The task: among 8 crystals that contain cadmium, find one with a density of 18.0 g/cm³, give or take 0.2 g/cm³. Each candidate is calculated separately with PET-MAD-S 1.6, using UPET.

For every candidate the mean atomic mass is already known. Here it is:

| candidate | mean atomic mass (u) |
|---|---|
| CdAg (R-3m) | 110 |
| SrCd3F8 (Pm-3m) | 48 |
| Zn2Cd3Se2S3 (Cm) | 72 |
| Cd2TeSe (P3m1) | 108 |
| Ti2ZnCdSe2C2 (Pmm2) | 57 |
| CdPt3 (Cu3Au type) | 174 |
| CdPbAs2 (P-4m2) | 117 |
| ScCd2 (cubic Laves) | 90 |

To choose the next candidate, we use a trend from earlier results for crystals that contain cadmium: where the mean atomic mass is higher, the density is mostly higher too.

1. First up is CdPbAs2, with a result of 6.5 g/cm³.
2. Since the result is too low, CdPt3 comes next. Its mean atomic mass of 174 u is higher. The calculation gives 18.0 g/cm³.

So this crystal is the one we were looking for.